This problem asks for the share of Cd replaced by Be that brings the band gap of CdTe (zinc blende) to 1.806 eV, within 0.008 eV. Each run is a PBEsol calculation in VASP 6.6.1. Only the settings 0, 25, 75 and 100 % are available for the runs.

A first run is made at 100 %. It gives 1.828 eV. The first run, at the extreme setting, gave a value that was too high, which leaves only one direction open. The run at 75 % comes next and yields 1.808 eV. This result is acceptable within the tolerance, which ends the search.